We want the biaxial strain in the (001) plane at which SnO2 (Pbcn) has a density of 6.561 g/cm³, to within 0.009 g/cm³. To find it we run CHGNet 0.3.0 in the chgnet package at several settings. Calculations can be done at 0, +0.8, +1.6 and +2.4 %, and at no other setting.

We start at 0 % and get 6.735 g/cm³. Our last value was too high, and since stretching a crystal usually lowers its density, we know where to look next. The run at +0.8 % gives 6.680 g/cm³.

Fitting a straight line to the last two runs gives an estimate of about +2.53 %. We take +2.4 %, as close as we can get, and obtain 6.561 g/cm³. Target reached: +2.4 % gives 6.561 g/cm³, close enough to 6.561 g/cm³.